The question here concerns PbTe (rock salt): for what thickness of a film with (110) faces is its minimum direct gap equal to 1.309 eV, within 0.030 eV? I address it with PBE, as implemented in GPAW. I did not relax the structures with the method used for the properties but beforehand, with PBEsol. The available data are limited to the settings 4.6, 9.1, 13.7 and 18.2 Å.

At 9.1 Å, the starting point, the result is 0.998 eV. That is too low, but from one point alone I cannot tell which direction raises it. I therefore tried 13.7 Å and obtained 0.850 eV. I reversed course and ran at 4.6 Å, on the other side, because the previous step had gone the wrong way. The result there is 1.303 eV. The result falls within the tolerance, and three runs were enough to reach it.

For reference, I collect every run from this section in the following table, in the order in which they were carried out.

| thickness (Å) | minimum direct gap (eV) |
|---|---|
| 9.1 | 0.998 |
| 13.7 | 0.850 |
| 4.6 | 1.303 |